The biaxial strain in the (001) plane is varied until the volume per atom of BaSn2PbO6 (Amm2) lies within 0.03 Å³ of 14.52 Å³. The volume per atom is obtained with PBE in VASP 6.6.1. Only the settings 0, +1, +2 and +3 % are available for calculation.

Starting at +1 %, the result is 14.71 Å³.

The last result was too high. The relevant physical fact is that stretching a crystal usually gives it more volume. Accordingly, 0 % was chosen next. This run gave 14.51 Å³.

This is within the tolerance. The search is complete.

Interpolation between the runs puts exactly 14.52 Å³ at about +0.05 %.